Which of the crystals of space group I-4 has the band gap we want

We look for a crystal with a band gap of 3.12 eV, within 0.10 eV, among 9 crystals of space group I-4, calculating one candidate after another with PBEsol in GPAW 26.7.0. Previous calculations supply the mean nearest-neighbour distance of all the candidates, gathered in the table below.

| candidate | mean nearest-neighbour distance (Å) |
|---|---|
| Na2AlBSe4 | 2.321 |
| CaGa2Se4 | 2.493 |
| ZnCu2SiS4 | 2.209 |
| MgHgPb2As4 | 2.644 |
| NiCu2SnSe4 | 2.355 |
| AlGaIn2As4 | 2.505 |
| SiSnS4 | 2.183 |
| GaTlCu2S4 | 2.318 |
| BaSrWMoO8 | 1.920 |

The choice is guided by what earlier results show for crystals of space group I-4: those with a larger mean nearest-neighbour distance mostly have a smaller band gap.

The search opens with GaTlCu2S4, and the result is 0.00 eV.

That is too low, so the next candidate should have a smaller mean nearest-neighbour distance: BaSrWMoO8, with 1.920 Å. It gives 3.95 eV.

Since the value is above the target, a crystal with a larger mean nearest-neighbour distance comes next. SiSnS4, whose mean nearest-neighbour distance is 2.183 Å, yields 2.10 eV.

That brings the search to a close, empty-handed. Both the rule used to pick candidates and the results in hand indicate that the crystal sought would have a mean nearest-neighbour distance in the range from 1.920 Å to 2.183 Å. There is, though, no candidate yet to be tried within that range. Across all three runs, the nearest figure was 3.95 eV, for BaSrWMoO8.